Net spin moment per atom of Co3Pt (Cu3Au type) as a function of pressure

The question is at which pressure the net spin moment per atom of Co3Pt (Cu3Au type) comes to 1.372 μB to within 0.005 μB. It is answered by calculations with PBEsol in FLEUR MaX-R8.1. Calculations can be carried out at the following settings only: 0, 5, 10, 15 and 20 GPa.

The first run is made at 0 GPa and gives 1.390 μB.

The first run used an end setting of the range and its result was too high, so only settings on one side remain. The next is 5 GPa, which gives 1.372 μB. With this result inside the tolerance, the search is concluded.